At which biaxial strain in the (001) plane does the mean nearest-neighbour distance of CoPdPt2Si2Ge2 (I4mm) come to 2.400 Å, within a tolerance of 0.001 Å? To answer this, a series of PBEsol calculations was run in Quantum ESPRESSO 7.5. Calculations are available only at 0, +0.5, +1 and +1.5 %, so the answer can be given only in terms of these settings.

The search begins at 0 %, where the calculation yields 2.413 Å. With the first run at one end of the range producing a value that was too high, only settings lying on one side were left to examine. Of these, +0.5 % came next, and the result was 2.405 Å. A linear estimate from the two latest runs gives about +0.81 % for the target, and the nearest available setting, +1 %, produces 2.399 Å. This lies within the tolerance of the target, and the search therefore ends here.